Finding the strain along [001] under uniaxial stress for a target maximum zone-centre phonon frequency without LO shift in NiB (Cmcm)

The task is to find the strain along [001] under uniaxial stress that gives NiB (Cmcm) a maximum zone-centre phonon frequency without LO shift of 748.73 cm⁻¹. The result may differ from the target by 2.00 cm⁻¹. Each run uses PET-MAD-S 1.6 in UPET 0.3.1. The only settings that can be computed are -1.5, -0.75, 0, +0.75 and +1.5 %.

A first calculation at 0 % yields 731.66 cm⁻¹. The value so far is too low. The direction of change is not yet known. A run at -1.5 % is made to find it. It gives 753.55 cm⁻¹. Since the target lies between the results at -1.5 % and 0 %, the search moves to -0.75 %. This gives 743.31 cm⁻¹. No available setting meets the target. The results for -1.5 % and -0.75 % lie on either side of 748.73 cm⁻¹. Both miss the tolerance. The closest is -1.5 %, which gives 753.55 cm⁻¹. Straight-line interpolation puts the target at about -1.15 %.